Screening crystals of space group P-42_1m for a target formation energy

Which of 10 crystals of space group P-42_1m has a formation energy of -0.39 eV/atom, within 0.05 eV/atom? The formation energy is calculated for one candidate at a time, with PBEsol in GPAW 26.7.0. The volume per atom of every candidate is known from earlier calculations. We list them below.

| candidate | volume per atom (Å³) |
|---|---|
| HfVO4 | 11.1 |
| SnSiO4 | 9.9 |
| HfWO4 | 11.8 |
| AlAsO4 | 9.2 |
| MgSb2O6 | 11.6 |
| ScAgS2 | 18.5 |
| LiSbTe2 | 28.8 |
| MgAs2O6 | 10.0 |
| SiGeO4 | 8.7 |
| MgBi2O6 | 13.1 |

Among crystals of space group P-42_1m, a larger volume per atom mostly goes with a higher formation energy. This follows from earlier results and guides the search.

AlAsO4 is the first candidate. It gives -1.90 eV/atom. This is under the target. Next is ScAgS2, with a larger volume per atom of 18.5 Å³. The result is -1.25 eV/atom. This is too low, so the next candidate has a larger volume per atom: LiSbTe2, with 28.8 Å³. It gives -0.39 eV/atom. This matches the target of -0.39 eV/atom. The search stops with this crystal.